## Screening crystals that contain germanium by volume per atom

Using SevenNet 0.13.0 with SevenNet-l3i5, the volume per atom is calculated for one candidate at a time, to find which of 13 crystals that contain germanium has a value of 15.3 Å³, within 0.6 Å³. The mean atomic mass of each candidate is already known and is listed in the table below.

| candidate | structure | mean atomic mass (u) |
|---|---|---|
| Mg2SiGeN4 | Pc | 25.67 |
| SiGe2Sn | Pm | 73.01 |
| TaNb3Ge4Sb2As2 | I4mm | 95.30 |
| Si2Ge3Sn3 | Cm | 78.77 |
| Ni2Ge | Pnma | 63.34 |
| Cu2Ge | antifluorite | 66.57 |
| Si2GeN4 | Cc | 26.40 |
| NiIr5Si3Ge3 | Imm2 | 110.16 |
| SiGeO4 | Pmma | 27.45 |
| MnCoNiGe | F-43m | 61.30 |
| NiPtSiGe | P2_1/m | 88.62 |
| LiGeBO4 | I-4 | 22.05 |
| SiGe2SnO8 | P1 | 35.00 |

Among crystals that contain germanium, a higher mean atomic mass has mostly been found together with a larger volume per atom in earlier results, so this helped decide which candidate to try next. The search starts with MnCoNiGe, which gives 11.9 Å³. This is too low, so the next candidate has a higher mean atomic mass: Si2Ge3Sn3, with 78.77 u. It gives 26.7 Å³. The last two results give a straight line. The target lies at a mean atomic mass of about 65.31 u. Of the candidates left, Cu2Ge is closest (66.57 u). It gives 15.4 Å³. This result is close enough to the target of 15.3 Å³, so the search ends with this crystal after three runs.